### Which pressure gives the target volume per atom in InB2SbN2 (Cm)

Runs in VASP 6.6.1 with PBEsol are used to find the pressure at which the volume per atom of InB2SbN2 (Cm) comes to 13.153 Å³, to within 0.100 Å³. The available settings are 0, 3, 6 and 9 GPa, and no others.

The first run, at 0 GPa, gives 15.901 Å³. So far the result is too high. It is known that pressure lowers the volume per atom. The search therefore moves to 6 GPa, which gives 13.681 Å³. Closer, but not there yet. Going on to 9 GPa gives 13.163 Å³. That is within the tolerance, so the search ends here.